## Selecting a crystal by maximum zone-centre phonon frequency without LO shift from crystals of two elements

Among 15 crystals of two elements, we look for one whose maximum zone-centre phonon frequency without LO shift equals 231.88 cm⁻¹, within 8.00 cm⁻¹, calculating one candidate after another with MACE-MPA-0 in MACE 0.3.16. The table below lists the known mean atomic mass for every candidate.

```
candidate    structure  mean atomic mass (u)
Zr2Au           I4/mmm                   126
TaAl3           I4/mmm                    65
Pd3Pt2            Immm                   142
Bi5Sb3             R3m                   176
TiV           I4_1/amd                    49
LaP          rock salt                    85
Ti3Al         P6_3/mmc                    43
LuGa3       Cu3Au type                    96
Ta5Mo3          P4/mmm                   149
MgS             P6_3mc                    28
ZrIr3       Cu3Au type                   167
CoCu5             P2/m                    63
MoP            WC type                    63
Cr2Cl5            C2/c                    40
ZnO        zinc blende                    41
```

Among crystals of two elements, a higher mean atomic mass mostly goes with a lower maximum zone-centre phonon frequency without LO shift, according to earlier results. The search uses this to choose among the candidates. A calculation on Ta5Mo3 opens the search and returns 219.21 cm⁻¹. The result lies below the target. We move to a lower mean atomic mass and take Pd3Pt2 (142 u), which yields 184.19 cm⁻¹. Contrary to the rule of thumb, Pd3Pt2 lands further from the target, which shows that the mean atomic mass is not the only factor. We continue. Since the value is too low, the next choice is Zr2Au, with a lower mean atomic mass of 126 u. The calculation returns 207.52 cm⁻¹. The last two results suggest, by a linear estimate, a mean atomic mass of about 109 u, so the next candidate is LuGa3 (96 u). Its result is 172.76 cm⁻¹. The value for LuGa3 departs from the target instead of approaching it, so the mean atomic mass alone does not guide the search reliably. Further candidates follow. To bring the result up toward the target, we choose a lower mean atomic mass: CoCu5 with 63 u, giving 236.93 cm⁻¹. This crystal matches the target of 231.88 cm⁻¹, so no further candidate is needed.